## Reaching a target volume per atom for Fe (I4/mmm) by varying the biaxial strain in the (001) plane

At which biaxial strain in the (001) plane does the volume per atom of Fe (I4/mmm) reach 11.01 Å³, within 0.02 Å³? We answer this with PBE calculations in the unnamed code. Runs are only possible at the following settings: 0, +0.8, +1.6 and +2.4 %.

Our first run is at +2.4 % and gives 11.12 Å³. It is well established that stretching a crystal usually gives it more volume. With the current value too high, the sensible next choice is +0.8 %, and it yields 10.90 Å³. A straight line through the last two runs reaches the target at about +1.60 %. The nearest available setting is +1.6 %, which gives 11.01 Å³. That does it. The run at +1.6 % gives 11.01 Å³, which meets the target after three runs.